At which thickness of a film with (001) faces does Na4ZnCdS4 (I222) have a band gap of 2.77 eV? A deviation of up to 0.01 eV is accepted. The search uses r2SCAN calculations run in VASP 6.6.1. Only the settings 5.4, 10.9, 16.3 and 21.8 Å are available for runs.

The first run is made at 21.8 Å. It gives 2.71 eV.

Step one took the extreme setting. The value came out too low. This leaves settings on a single side. 10.9 Å is chosen next. The result is 2.78 eV. This matches the target of 2.77 eV closely enough. The search ends.